At what biaxial strain in the (111) plane does the maximum zone-centre phonon frequency without LO shift of ZrPdSn (half-Heusler) reach 188.47 cm⁻¹, to within 0.10 cm⁻¹? In this example we answer that question with PBE calculations in the unnamed plane-wave code. You cannot pick any setting you like, though. A run can be carried out at -1.5, -0.75, 0, +0.75 and +1.5 % only.

The first run, at -1.5 %, gives 198.79 cm⁻¹. Our first run sat at one end of the range of settings, and the value it gave was too high. The only way forward is towards the other end, so we try -0.75 % next and obtain 193.70 cm⁻¹.

If we draw a straight line through the last two results, it meets the target at roughly +0.02 %. We therefore run at 0 %, the closest available setting, and get 188.49 cm⁻¹. We have found it: 0 % gives 188.49 cm⁻¹, close enough to 188.47 cm⁻¹.

Here, in order, is the full list of runs that we have just worked through.

```
strain (%)  max. phonon at Γ, no LO shift (cm⁻¹)
-1.5                                      198.79
-0.75                                     193.70
0                                         188.49
```